Here the biaxial strain in the (001) plane serves as the setting to be tuned. The goal is a band gap of 3.55 eV for Si2GeN4 (Pm), within 0.02 eV, as calculated with vdW-DF-cx in SIESTA 5.4.2. Before these calculations, all structures were relaxed with PBE. Each calculation must use one of the settings -2, -1, 0, +1 and +2 %. Settings outside this list are not available.

The first run, at 0 %, gives 3.39 eV. This value is too low. A single run does not show which way to go, so a second run is made at −2 %. It gives 3.60 eV.

The target falls between the values obtained at −2 % and 0 %. A run at −1 %, which lies in between, gives 3.52 eV. The settings −2 % and −1 % are adjacent in the available range. The target, 3.55 eV, falls between their results. Neither result is within the tolerance, so no setting meets the target. The nearest result comes from −1 % and is 3.52 eV. Linear interpolation between the two places the target at about −1.4 %.